Target volume per atom of Al2In3Sb3As2 (R3m): determination of the biaxial strain in the (0001) plane

Calculations with PBEsol in VASP determine the biaxial strain in the (0001) plane at which the volume per atom of Al2In3Sb3As2 (R3m) comes to 28.895 Å³, within 0.060 Å³. Calculations are available only at -3, -2, -1 and 0 %.

The first run, at 0 %, gives 29.762 Å³. So far the value is too high, and stretching a crystal usually gives it more volume. This points to -1 %, which gives 29.347 Å³. A straight line through the last two runs reaches the target at about -2.1 %. The nearest available setting, -2 %, gives 28.931 Å³. This meets the target within the tolerance, and no further runs are needed.

Below, the same runs appear in the order in which they were carried out.

```
strain (%)  volume per atom (Å³)
0                         29.762
-1                        29.347
-2                        28.931
```